Goal: among 10 crystals of space group P3m1, find one whose volume per atom is 17.93 Å³ within 0.50 Å³. Method: PET-OMat-S calculations in UPET, one candidate after another. For every candidate, the mean atomic mass is already known. It is listed in the table below.

| candidate | mean atomic mass (u) |
|---|---|
| GePbC2 | 76.0 |
| YScInN3 | 48.5 |
| In2AsN | 79.6 |
| BeCd5Te4Se2 | 103.3 |
| InB2As2P | 52.9 |
| Al4B4Sb5As3 | 61.5 |
| Al2AgAuS4 | 60.9 |
| ZrPbSbN | 108.5 |
| CoNiSi | 48.6 |
| InAgAu2Sb | 147.7 |

The choice is guided by earlier results for crystals of space group P3m1. In these, the crystals with a higher mean atomic mass mostly also have a larger volume per atom.

First, Al4B4Sb5As3 is calculated. The result is a volume per atom of 21.77 Å³. Too high. Following the rule of thumb, we pick YScInN3, with a lower mean atomic mass of 48.5 u. The result is 13.07 Å³. Linear estimate: a mean atomic mass of about 55.8 u. Nearest candidate left: InB2As2P, with 52.9 u. Result: 17.61 Å³. The value is within the tolerance. This crystal is therefore the one sought, and the search ends after three runs.